**Target volume per atom for ZnCdSeS (Pm): search over strain along [010] under uniaxial stress**

This search targets a volume per atom of 24.12 Å³, within 0.02 Å³, for ZnCdSeS (Pm), varying the strain along [010] under uniaxial stress. All runs use r2SCAN in VASP. Calculations are available only at the following settings: -2, -1, 0, +1 and +2 %.

A first calculation at −1 % gives 23.88 Å³. It is known that stretching a crystal usually gives it more volume. As the value was too low, the search moved to +1 %, and the result was 24.05 Å³. A linear estimate based on the last two runs points to about +1.8 %, and the nearest available setting, +2 %, yields 24.13 Å³. This lies within the tolerance of the target value, and the search ends here.